### Setting the band gap of SnO2 (P6_3mc): a search over number of layers

SnO2 (P6_3mc): the number of layers is sought at which the band gap equals 2.992 eV within 0.050 eV. Runs use r2SCAN+D3(BJ) in GPAW 26.7.0. Runs are available only at 1, 2, 3 and 5 layers.

Run 1 at 5 layers yields 2.435 eV. The first run used the setting at one end of the range, and its value came out too low. That leaves only the settings on one side, so 3 layers is tried next. It gives 2.762 eV. The value moved toward the target without reaching it, so the next run goes further, to 1 layer. It gives 3.447 eV. Target between 1 layer and 3 layers. Intermediate run at 2 layers: 2.981 eV. This meets the target of 2.992 eV within tolerance, so no further runs are needed.